## Finding the biaxial strain in its plane at which ZrS2 (single layer) attains a chosen band gap

I sought the biaxial strain in its plane at which the band gap of ZrS2 (single layer) reaches 0.90 eV within 0.02 eV, using PBEsol calculations in FLEUR. Calculations can be carried out only at the following settings: -1, 0, +1 and +2 %.

The initial calculation at 0 % resulted in 1.03 eV. With the result above the target and no direction yet known, I tried -1 % next, which gave 0.91 eV. This lies within the tolerance around the target of 0.90 eV, so I ended the search after two runs.